The biaxial strain in the (001) plane at which Mo4Te2Se3S3 (Pm) reaches a given mean nearest-neighbour distance

The question here is what biaxial strain in the (001) plane brings the mean nearest-neighbour distance of Mo4Te2Se3S3 (Pm) to 2.4833 Å, within 0.0010 Å. Runs with PET-MAD-S 1.6+D3(BJ) in UPET 0.3.1 are used to find it. The data set contains runs for -3, -2, -1 and 0 %, and for no other settings.

At -1 %, the first calculation gives 2.4794 Å.
So far the value is too low. It is known that stretching a crystal usually moves its atoms apart. This points to 0 % as the next setting, and the run there gives 2.4869 Å.
No available setting gives a result close enough to 2.4833 Å. The target lies between the results of two neighbouring settings, -1 % and 0 %, and neither is within the tolerance. 0 % comes closest, with 2.4869 Å. On a straight line between the two results, the target falls at about -0.5 %.